The lattice parameter a of ZnIr2Si2 (P-3m1) depends on the share of Si replaced by Ge. The setting at which it reaches 4.0585 Å, within 0.0050 Å, is located here by calculations with PBE in VASP. Calculations can be performed only at the following settings: 0, 8.33, 16.67 and 25 %.

Starting at 16.67 %, one obtains 4.0813 Å.

This is too high. Since a single run does not show in which direction to proceed, a second run is made at 8.33 %. It gives 4.0615 Å. The deviation from the target is within the tolerance, and the search ends here.